I went looking among 10 crystals that contain gallium for one with a mean nearest-neighbour distance of 1.96 Å (tolerance 0.03 Å), running UPET with PET-OMat-S+D3(BJ) on one candidate after another. Here are the candidates with their mean atomic mass, which I had beforehand:

| candidate | mean atomic mass (u) |
|---|---|
| ScGaO3 (P6_3/mmc) | 32.54 |
| GaIn7S8 (Cm) | 70.62 |
| GaInAs2 (Cm) | 83.60 |
| Ga3In2As5 (Imm2) | 81.34 |
| AlGaPN (P3m1) | 35.42 |
| AlGaO3 (R3c) | 28.94 |
| Ga4Te3Se (Pm) | 92.58 |
| GaBAsN (Amm2) | 42.37 |
| AlGaIn2N4 (Pc) | 47.80 |
| GaIn2Sb2As (P3m1) | 102.97 |

I chose with one rule in mind: for crystals that contain gallium, earlier results show the mean atomic mass and the mean nearest-neighbour distance mostly rise together, so a higher mean atomic mass points to a larger mean nearest-neighbour distance.

I started with GaIn2Sb2As, whose mean nearest-neighbour distance came out at 2.66 Å.

That was too high. I tried AlGaIn2N4 next, with a mean atomic mass of 47.80 u, which is lower, and found 1.98 Å.

So this one fits, and I did not need to look further.